Calculations with PBE in VASP 6.6.1 are used to establish the pressure that gives CaTi2PbO6 (P4/mmm) a volume per atom of 11.953 Å³, to within 0.020 Å³. Runs are limited to the following settings: 0, 1.5, 3 and 4.5 GPa.

The first run, at 4.5 GPa, gives 11.819 Å³. So far the value is too low. It is known that pressure lowers the volume per atom, and the search is therefore moved to 3 GPa, where 11.913 Å³ results.

The result moved toward the target without reaching it. Continuing to 0 GPa gives 12.114 Å³. Since the target falls between the values obtained at 0 GPa and 3 GPa, a run is made at 1.5 GPa, between them, giving 12.012 Å³. Between the neighbouring settings 1.5 GPa and 3 GPa no further setting is available, and the target of 11.953 Å³ falls between their results. Neither result is within the tolerance. The best approximation is 11.913 Å³, obtained at 3 GPa. By interpolation along a straight line, the target would be reached at about 2.4 GPa.